At which biaxial strain in the (001) plane does the band gap of Ge2PNO (Cc) come to 2.22 eV, within 0.01 eV? Calculations with PBE in Quantum ESPRESSO 7.5 answer this. The crystal structures were relaxed with PBEsol before these calculations. Runs are available only at the following settings: 0, +1.2, +2.4 and +3.6 %.

The first calculation is done at +3.6 % and comes out at 2.04 eV.
The search started at one end of the range of settings. That first value was too low, so the search has to head the other way. Trying +1.2 % gives 2.22 eV.
That is within the tolerance, so the search ends here.